**Locating a target value of minimum direct gap among crystals that contain magnesium**

Which of 9 crystals that contain magnesium has a minimum direct gap of 0.88 eV within 0.20 eV? To answer this, candidates were calculated one after another using PBE as implemented in GPAW 26.7.0.

The formation energy of each candidate, as known from earlier calculations, is listed in the table below.

```
candidate	structure	formation energy (eV/atom)
Rb3NaMg4F12	Im-3m	-3.210
BaSrMg4Bi4	P-3m1	-0.619
SrMgF4	Cmc2_1	-3.693
MgZnCl4	Cmmm	-1.467
MgZnTe2	Pmc2_1	-0.657
MgZn2Te3	P3m1	-0.588
MgSn2PbO6	R3	-1.690
MgPb2Se2S	P-3m1	-0.756
Mg2Hg2Te3Se	Cm	-0.584
```

Among crystals that contain magnesium, a higher formation energy has in earlier results mostly gone with a smaller minimum direct gap. The selection of candidates was guided accordingly.

We began with MgZnCl4, obtaining a minimum direct gap of 3.30 eV. Being above the target, this result points to a higher formation energy. MgZn2Te3, with −0.588 eV/atom, was therefore calculated next and gives 1.28 eV. The value lies above the target. The next candidate, Mg2Hg2Te3Se, has a higher formation energy of −0.584 eV/atom and yields 0.34 eV. After three runs, the search was stopped without a match. On the basis of the results obtained and the rule used to guide the search, the crystal sought should have a formation energy between −0.588 eV/atom and −0.584 eV/atom, but none of the untried candidates falls within this range. The closest value found was that of MgZn2Te3, at 1.28 eV.